**Volume per atom of HgS (zinc blende) as a function of share of Hg replaced by Cd**

The search described here concerns the share of Hg replaced by Cd at which the volume per atom of HgS (zinc blende) attains 24.15 Å³, allowing a deviation of 0.03 Å³. It relies on calculations with LDA, run in Quantum ESPRESSO. Calculations can be performed only at the following settings: 0, 25, 50, 75 and 100 %.

A first calculation is carried out at 0 % and returns 24.66 Å³. Because the initial run employed an extreme setting and its result exceeded the target, the search can continue in one direction only. The setting 50 % is taken next and yields 24.31 Å³.

According to a linear estimate from the last two runs, the target lies at about 73 %. The calculation is carried out at 75 %, the nearest available setting, and produces 24.14 Å³. The target is thereby reached within the tolerance, and the search closes after three runs.